We sought, among 13 crystals of four elements, a crystal with an onset of strong absorption of 2.238 eV to within 0.070 eV. Candidates were calculated one after another with mBJ using VASP. These calculations were performed on structures relaxed earlier with r2SCAN. Earlier calculations provide the band gap for all candidates, as summarised below.

```
candidate   structure  band gap (eV)
AlGa4In3P8         Pm            1.8
CaAg2SiS4        I222            1.6
Al2TeSeS           Cc            3.2
MgAg2GeSe4        I-4            1.5
Y2TaNbO8           P2            4.3
CaAu2SiS4        I222            1.8
TaNbIn2O8          P2            4.5
AlGa4In3N8         Pm            1.9
Mg4ZnHgO6       P-3m1            2.0
YScC3N6            Cm            3.1
LuScC3N6           Cm            3.1
Ga2TeSeS           Cc            2.6
ZrTiPb2O6      P4/mmm            2.4
```

The choice of candidates was guided by earlier results for crystals of four elements, in which a larger band gap mostly goes with a higher onset of strong absorption.

We began with AlGa4In3N8, for which the onset of strong absorption is 3.574 eV.

The value lies above the target. The next candidate, CaAg2SiS4, has a smaller band gap of 1.6 eV and gives 3.337 eV.

With the value above the target, the search moved to MgAg2GeSe4, a crystal with a smaller band gap (1.5 eV), which gives 2.209 eV.

The result lies within the tolerance, and this crystal is therefore the one sought.